### Share of Zn replaced by Cd as a handle on the lattice parameter a of MgZn3O4 (Cmc2_1)

Here's the question: at which share of Zn replaced by Cd does the lattice parameter a of MgZn3O4 (Cmc2_1) reach 6.85 Å, to within 0.03 Å? We answer it with MACE-MPA-0 calculations in MACE 0.3.16. Before guessing, remember that the setting can only be 0, 16.7, 66.7, 83.3 and 100 %, because those are the runs we are able to do.

Starting with 0 %, the result is 6.57 Å. Look at where we started: an end of the range, and the value was already too low. Only one direction is left, so we go to 66.7 %, which gives 6.86 Å. Here the result is inside the tolerance, and the search is done after two runs. An interpolation between the runs gives about 64.4 % as the setting for exactly 6.85 Å.